One at a time, 12 crystals of space group P-3m1 that contain sulfur are calculated with PBE in the unnamed code until one gives a density of 7.503 g/cm³ within 0.200 g/cm³. Each candidate's mean atomic mass, available beforehand, is tabulated below.

```
candidate  mean atomic mass (u)
SnPb5S6                     112
InBS2                        47
Li3S2                        17
Si2Bi2S                     101
Pd3PtS8                      64
Mg2S                         27
Tl3S2                       135
Cd2S3                        64
Na3S2                        27
MgTl2S2                      99
Hg2S3                        99
Rb2BaS2                      74
```

Guided by earlier results for crystals of space group P-3m1 that contain sulfur, in which a higher mean atomic mass mostly accompanies a higher density, the search picks candidates accordingly.

The calculation for Cd2S3 comes first and returns 4.996 g/cm³. Next is SnPb5S6, whose mean atomic mass of 112 u is higher. Its result is 6.961 g/cm³. Next comes Tl3S2, whose mean atomic mass of 135 u is closest to the linear estimate of 125 u. Its result is 7.489 g/cm³. With this, the crystal sought is found after three runs.